Mean nearest-neighbour distance of Si2Sn (I-4m2) as a function of biaxial strain in the (001) plane

At which biaxial strain in the (001) plane does the mean nearest-neighbour distance of Si2Sn (I-4m2) come to 2.464 Å, within 0.001 Å? Calculations with PBEsol in GPAW are used to answer this. Results can be obtained for -2.25, -1.5, -0.75 and 0 %, and for no setting in between or beyond.

The initial run is at −0.75 %. It gives 2.479 Å.

The next run uses −2.25 % and gives 2.464 Å. It was chosen because the value so far is too high and stretching a crystal usually moves its atoms apart.

The result lies close enough to the target of 2.464 Å, so no further run is needed.